Worked example: choosing from crystals of space group Imm2 by transverse speed of sound

We are given 11 crystals of space group Imm2 and wish to find one whose transverse speed of sound lies within 0.1 km/s of 3.6 km/s. The transverse speed of sound is computed for a single candidate at a time, with MACE-MPA-0 in MACE 0.3.16. The mean atomic mass of each candidate is already known and is given in the table below.

```
candidate    mean atomic mass (u)
Ti2VW3N6                       65
GaIn2Tl2Sb5                   132
In3SbAs2                      103
Hf2SeS3                        89
GaIn2As2P                      80
Al3Ga2AsP4                     42
TiTaNbC3                       60
MnFeCo2                        57
ZrSi4Ge4C                      51
CoNi2Cu4                       62
Si2N2O                         20
```

For crystals of space group Imm2, earlier results indicate that the transverse speed of sound is mostly lower where the mean atomic mass is higher. We let this steer the search. We begin with ZrSi4Ge4C, and its transverse speed of sound is found to be 2.3 km/s. Too low, so a lower mean atomic mass is wanted. We take Si2N2O (20 u), which yields 5.8 km/s. A straight line through the last two results puts the target at a mean atomic mass of about 39 u. Of the candidates left, Al3Ga2AsP4 (42 u) comes nearest, and it gives 3.6 km/s. This is the crystal we were looking for, so the search ends here.